Our goal is an ionisation energy of 7.063 eV, within 0.080 eV, among 9 sheets that contain bromine. We run HSE06 in VASP on one candidate at a time. Before running these calculations, we relaxed all structures with rev-vdW-DF2.

For each candidate, the band gap is known from previous calculations:

```
candidate                  form  band gap (eV)
CoNiBr4                2 layers            2.7
MnZnBr4                2 layers            3.7
Sn2AsBr            single layer            1.0
CrBr3              single layer            3.1
VBr3               single layer            2.5
GePbPBr                2 layers            1.1
CrSBr              single layer            1.9
CdBr2      parallel, Br over Cd            4.3
FeBr3                  2 layers            2.1
```

The choice is guided by what earlier results show for sheets that contain bromine: where the band gap is larger, the ionisation energy is mostly higher as well.

The first candidate is CdBr2, and its ionisation energy comes out as 8.042 eV.

To bring the result down, we choose CrBr3, whose band gap of 3.1 eV is smaller. Its result is 7.505 eV.

A linear estimate from the last two results points to a band gap of roughly 2.1 eV. The closest candidate left is FeBr3, at 2.1 eV, which gives 7.484 eV.

Too high. We pick CrSBr, whose band gap is smaller at 1.9 eV, and obtain 7.013 eV.

That matches the target within the tolerance, and the search ends with this crystal.